Tuning the band gap of AgInTe2 (I-42d) by pressure

The question is at which pressure the band gap of AgInTe2 (I-42d) comes to 1.438 eV to within 0.005 eV. It is answered by calculations with HISS in the unnamed code. No setting other than 0, 0.5, 1, 1.5 and 2 GPa can be used in the runs.

Run 1, at 0 GPa, gives 1.387 eV.

Since the result at the extreme setting was already too low, the search continues on the one remaining side with 0.5 GPa, which gives 1.414 eV.

Drawing a straight line through the two latest results puts the target near 0.94 GPa, so the next run is at 1 GPa. It gives 1.440 eV.

With this result inside the tolerance, the search is concluded.